**Biaxial strain in the (010) plane as a route to a target volume per atom in CoNi7Si4Ge4 (Pm)**

Calculations with r2SCAN in VASP serve to find the biaxial strain in the (010) plane that brings the volume per atom of CoNi7Si4Ge4 (Pm) to 12.34 Å³, to within 0.01 Å³. Calculations are available only at -2, -1, 0, +1 and +2 %, so the answer must be chosen from these settings.

In the first run, at 0 %, the value obtained is 12.53 Å³.

The value so far is too high. Since stretching a crystal usually gives it more volume, the next run uses -2 %, which gives 12.33 Å³.

The target of 12.34 Å³ is thereby reached within the tolerance, after two runs in total.